Using GPAW with PBE0@PBE, we locate the strain along [001] under uniaxial stress at which Zn3Te2Se (I-4m2) reaches a minimum direct gap of 2.60 eV to within 0.01 eV. We relax all crystal structures with PBEsol before these calculations. The available settings are limited to -1.2, 0, +1.2 and +2.4 %.

The first run, at 0 %, gives 2.69 eV. This is too high, and a single run does not show which way to go, so we add a run at +2.4 %. It gives 2.60 eV. This value is within the tolerance, which ends the search.